## Looking among films that contain lead for a given electron affinity

Aim: find which of 9 films that contain lead reaches an electron affinity of 3.285 eV, give or take 0.040 eV. Method WC, program GPAW 26.7.0, one crystal at a time. The structures were relaxed beforehand with r2SCAN, not with the method used here.

Earlier calculations give the following band gap for the candidates:

| candidate | crystal structure | film | band gap (eV) |
|---|---|---|---|
| MgPbSe2(11-20) | R-3m | 8.1 Å | 1.72 |
| GePb3C2(11-20) | P3m1 | 5.9 Å | 0.41 |
| PbSbS2Br(100) | C2/m | 13.7 Å | 0.97 |
| CdPb2S3(100) | Immm | 4.0 Å | 1.88 |
| GePb2C(11-20) | R3m | 4.0 Å | 0.47 |
| PbS(001) | rock salt | 9.0 Å | 0.98 |
| PbSe(110) | rock salt | 8.6 Å | 1.06 |
| Pb2SeS(100) | P4/nmm | 6.4 Å | 0.73 |
| Pb4Te3S(100) | C2/m | 21.8 Å | 0.71 |

Earlier results for films that contain lead show that those with a larger band gap mostly have a smaller electron affinity. I use this to choose the next candidate. I start with Pb2SeS(100): 3.765 eV. Above target, so I go to MgPbSe2(11-20), with a larger band gap of 1.72 eV, and get 3.446 eV. Since the value is too high, I pick CdPb2S3(100), whose band gap is larger at 1.88 eV. Result: 2.960 eV. Stopping the search. The rule I followed, together with the results so far, points to a band gap between 1.72 eV and 1.88 eV for the crystal I am after. I have no untried candidate in that window. Of everything I computed, MgPbSe2(11-20) came closest, at 3.446 eV.